### How to tune the band gap of LaCuO2 (R-3m) through the strain along [11-20] under uniaxial stress

At which strain along [11-20] under uniaxial stress does the band gap of LaCuO2 (R-3m) reach 2.722 eV? We allow a tolerance of 0.005 eV and find the answer with mBJ calculations in VASP 6.6.1. The crystal structures used here were relaxed beforehand with a different method, HSE06. To answer this, we work with a short list of settings: 0, +1, +2 and +3 %. No other settings can be used for the runs.

As a starting point we choose 0 %, and the calculation gives 2.789 eV. With +1 %, the next run gives 2.764 eV. We chose this setting because the first run, made at one end of the range, gave a value that was too high, which leaves only the settings on one side.

A straight line through the last two runs reaches the target at about +2.7 %. The nearest setting available is +3 %, and it gives 2.697 eV. The last two runs define a straight line, and that line reaches the target near +2.3 %. The closest setting on offer is +2 %. It gives 2.725 eV. This is within the tolerance, so we stop. In total the search needed four runs.

To keep track of the steps, all runs are collected here in the order they were carried out.

| strain (%) | band gap (eV) |
|---|---|
| 0 | 2.789 |
| 1 | 2.764 |
| 3 | 2.697 |
| 2 | 2.725 |